## Matching a wanted band gap within crystals that contain aluminium

One candidate at a time, PBE calculations in CP2K give the band gap of 15 crystals that contain aluminium, until one reaches 2.52 eV within 0.10 eV. A relaxation with PBEsol preceded these calculations and fixed the structures. Each candidate's mean atomic mass is already available, as listed here.

```
candidate           mean atomic mass (u)
Lu2YAlO6 (R32)                      56.2
AlIn2Cu3O6 (P-3m1)                  45.3
Al5Co2Pt3 (Cmmm)                    83.8
Hf4Al2CN (P-3m1)                    99.2
LuZr2AlO7 (Imma)                    45.1
AlBiO4 (I-4)                        50.0
AlIn3N4 (Pm)                        53.4
TiAlRu2 (P4/mmm)                    69.2
YAlGaN3 (Cc)                        37.9
ScAlTeC (R3m)                       52.9
Al2GaInO6 (Pm)                      33.5
YAlPd (P-62m)                       74.1
La2Al2GaAs (Imm2)                   79.4
KNaAlIn (F-43m)                     51.0
YAl2 (cubic Laves)                  47.6
```

Earlier results for crystals that contain aluminium show that those with a higher mean atomic mass mostly have a smaller band gap. This guides the choice among the candidates.

Starting with LuZr2AlO7, we obtain a band gap of 1.11 eV. This is too low, so a crystal with a lower mean atomic mass is next: Al2GaInO6, with 33.5 u. It gives 2.57 eV. This crystal is therefore the one sought, and the search ends after two runs.